At which pressure does the density of CsPbI3 (cubic perovskite) reach 10.86 g/cm³, within 0.30 g/cm³? Calculations with r2SCAN in the unnamed code answer the question. Calculations are available only at -2, -1, 0, 3, 7, 15, 30, 50, 75 and 100 GPa.

Starting at 0 GPa, the result is 4.71 g/cm³. The value found up to this point is too low. Pressure raises the density, so the search moves to 15 GPa, where the result is 6.86 g/cm³. Drawing a straight line through the last two results puts the target near 42.9 GPa. The run is made at 50 GPa, the nearest available setting, and gives 9.05 g/cm³. A straight line through the last two runs reaches the target at about 78.9 GPa. The nearest available setting is 75 GPa, which gives 10.07 g/cm³. A linear estimate from the two latest runs gives about 94.4 GPa. Running at 100 GPa, the closest available setting, yields 10.91 g/cm³. This meets the target of 10.86 g/cm³ within the tolerance, which ends the search.